**Screening crystals that contain tin for a specified bulk modulus**

A crystal with a bulk modulus of 179 GPa, within 4 GPa, was sought among 15 crystals that contain tin. The bulk modulus was calculated for one candidate after another with PET-OMat-S in UPET. For each candidate the volume per atom was known beforehand from earlier calculations, as shown in the following table.

```
candidate             volume per atom (Å³)
Ge2SnPb (Cm)                        31.688
Mg2Sn (antifluorite)                26.263
MgSnN2 (P3m1)                       14.456
GeSnSeS (R3m)                       24.713
Mn2CdSnO6 (P-3m1)                   12.495
GeSnPb (Imm2)                       34.461
Si4GeSn3 (P-43m)                    26.381
CdAg2SnTe2Se2 (Aem2)                32.067
Ni3Ag2Sn2 (C2/m)                    17.501
Li4Al2Ga4GeSn (Cm)                  18.819
Cu2WSnO6 (R-3)                      11.441
Si4Ge3Sn (P-43m)                    23.390
ZnSnS2 (R-3m)                       20.622
InCuSn2 (P-3m1)                     24.457
SiGe2Sn (P-4m2)                     25.694
```

Earlier results for crystals that contain tin show that those with a larger volume per atom mostly have a lower bulk modulus, and this was used to guide the choice of candidates.

A value of 40 GPa was obtained for Ge2SnPb, the first candidate.

Too low, so the search moved to a smaller volume per atom, choosing Cu2WSnO6 at 11.441 Å³. It gave 177 GPa.

The tolerance is met, so this is the crystal that was being looked for.